## Finding the share of Se replaced by S that gives Cd4TeSe3 (Cm) a chosen lattice parameter b

What share of Se replaced by S gives Cd4TeSe3 (Cm) a lattice parameter b of 4.2946 Å, within 0.0070 Å? PBEsol calculations in VASP provide the answer. Calculations are available only at 0, 33.3, 66.7 and 100 %.

The first result, at 0 %, is 4.3830 Å.

At the first setting, which lies at one end of those available, the value is too high. It follows that the next candidate is 66.7 %. This run gives 4.2947 Å.

That is close enough to 4.2946 Å. The search needed two runs in all.